We want the biaxial strain in the (001) plane at which CdO (rock salt) has a strain normal to the plane of -0.992 %. A deviation of up to 0.200 % is acceptable. The calculations use vdW-DF3-opt2 in Quantum ESPRESSO. Runs are available only at -2, -1, +1 and +2 %.

First run: at +2 %, the result is -1.924 %.
So far the value is too low. We know that a crystal that is stretched in a plane usually gets thinner across it. The search therefore moves to +1 %. The result is -0.997 %.
That result is close enough to the target of -0.992 %. The search stops here.